# Strain along [0001] under uniaxial stress and the density of MgGeN2 (P3m1)

The task for MgGeN2 (P3m1) is to find the strain along [0001] under uniaxial stress that brings its density to 4.257 g/cm³, within 0.004 g/cm³, using PBE calculations in VASP. Available settings for the runs: -1.6, -0.8, 0, +0.8 and +1.6 %, and no others.

Starting point 0 % yields 4.213 g/cm³. With the value too low and the fact that stretching a crystal usually lowers its density, -1.6 % is the next setting to run. It yields 4.255 g/cm³. That is within tolerance, so the search stops here.